The question here is which of 10 films that contain zirconium has an ionisation energy of 6.217 eV, to within 0.100 eV. We calculate the ionisation energy for one candidate at a time with PBE in GPAW.

Earlier calculations provide the band gap for every candidate, shown here.

| candidate | crystal structure | film | band gap (eV) |
|---|---|---|---|
| ZrTiO4(001) | P2/c | 7.7 Å | 2.47 |
| ZrSiC2(10-10) | P6_3mc | 5.9 Å | 0.82 |
| Zr2Ti2SeO7(100) | – | 8 Å, Se at the surface | 2.49 |
| BaSrZr2O6(100) | I-42m | 11.8 Å | 3.52 |
| ZrO2(001) | I4_1/amd | 10.8 Å | 3.16 |
| ZrCoBi(110) | half-Heusler | 4.4 Å | 0.18 |
| ZrGeTe4(110) | Cmc2_1 | 11.5 Å | 0.48 |
| Zr2Hf3O10(001) | – | 8 Å, Zr at the surface | 2.94 |
| ZrGeO4(100) | Cmmm | 13.2 Å | 1.06 |
| ZrSO(001) | P2_13 | 11.5 Å | 1.96 |

In earlier work on films that contain zirconium, the ionisation energy has generally been higher where the band gap is larger, so we pick candidates with that in mind.

The first candidate is ZrCoBi(110), and its ionisation energy comes out as 3.890 eV. Too low, then, so we look for a larger band gap and pick Zr2Ti2SeO7(100) (2.49 eV). The result is 6.964 eV. The last two results, taken on a straight line, reach the target at a band gap of approximately 1.93 eV. The candidate closest to this value is ZrSO(001) (1.96 eV), for which the result is 4.872 eV. The linear estimate from the last two results is a band gap of about 2.30 eV. The closest remaining candidate is ZrTiO4(001), at 2.47 eV, which gives 6.200 eV. This is the crystal we were looking for, so the search ends here.